# Finding a crystal with a given minimum direct gap among crystals that contain oxygen

Using PBE in Quantum ESPRESSO 7.5, we look for a crystal with a minimum direct gap of 4.011 eV, within 0.100 eV, among 10 crystals that contain oxygen. The candidates are calculated one by one.

The following table shows the formation energy for all candidates, known from earlier calculations.

```
candidate   structure  formation energy (eV/atom)
Na2GaCoO4       P-3m1                     −1.5044
YScO3            Pnma                     −3.5467
HfMoO5         Pmn2_1                     −2.5198
Sr2ZrSnO6        C2/m                     −2.7623
LuYSi2O7         C2/m                     −3.2385
Zr3TiO8         P-4m2                     −3.2429
MgSc6HfO12         C2                     −3.2909
CaLaInO4         I4mm                     −2.4254
HfSiO4         P2_1/c                     −2.9314
LaLuTa2O8          P2                     −3.2384
```

Earlier results tell us something useful here: among crystals that contain oxygen, the minimum direct gap is mostly smaller when the formation energy is higher. The choice of candidates follows this trend.

Starting with YScO3, we get a minimum direct gap of 4.492 eV. That is too high, so the next candidate should have a higher formation energy: MgSc6HfO12, with −3.2909 eV/atom. It gives 4.052 eV. The result is within the tolerance, and this crystal is the one the search was after.